Among 14 films that contain arsenic, the search looks for an ionisation energy of 4.95 eV, within 0.04 eV. Each candidate is calculated in turn with PBE in VASP.

Known mean nearest-neighbour distance of the candidates, from earlier calculations, is listed below.

```
candidate          crystal structure                    film  mean nearest-neighbour distance (Å)
AlGa2As3(010)                   Imm2                  18.3 Å                                2.475
Ga2In3As5(010)                    Cm                   6.4 Å                                2.543
B3AsN2(100)                     Imm2                   8.6 Å                                1.630
Al2GaAsP2(010)                  Imm2                   3.9 Å                                2.329
Al5As4P(11-20)                   R3m                   4.0 Å                                2.384
In2SbAs(10-10)                     –  8 Å, Sb at the surface                                2.708
Al3B2As3P2(11-20)                R3m                   7.5 Å                                2.164
AlGaAsN(11-20)                   R3m                   5.3 Å                                2.040
Al2GaAs2P(100)                 I-4m2                   4.0 Å                                2.370
GaAs(110)                zinc blende                  18.4 Å                                2.478
AlIn2As2P(010)                    Cm                   8.4 Å                                2.470
Al2InSb2As(010)                   Cm                   4.4 Å                                2.550
In3Sb2As(100)                  I-4m2                   4.6 Å                                2.738
Al3SbAsP(11-20)                 P3m1                   6.2 Å                                2.451
```

The choice is guided by earlier results for films that contain arsenic: where the mean nearest-neighbour distance is larger, the ionisation energy is mostly lower.

For Al5As4P(11-20), the first candidate, the result is 5.70 eV.

Too high. Next comes In3Sb2As(100), with a larger mean nearest-neighbour distance of 2.738 Å, giving 4.80 eV.

A straight line through the last two results puts the target at a mean nearest-neighbour distance of about 2.679 Å. Of those left, In2SbAs(10-10) comes nearest (2.708 Å) and gives 4.25 eV.

In2SbAs(10-10) goes the wrong way despite its mean nearest-neighbour distance. Other factors count too, and the search continues. To bring the value up, AlIn2As2P(010) follows, whose mean nearest-neighbour distance of 2.470 Å is smaller. Result: 5.20 eV.

On a straight line through the last two points, the target lies near a mean nearest-neighbour distance of 2.533 Å. Ga2In3As5(010) (2.543 Å) is nearest and yields 4.95 eV.

This is the crystal that was sought, and the search ends.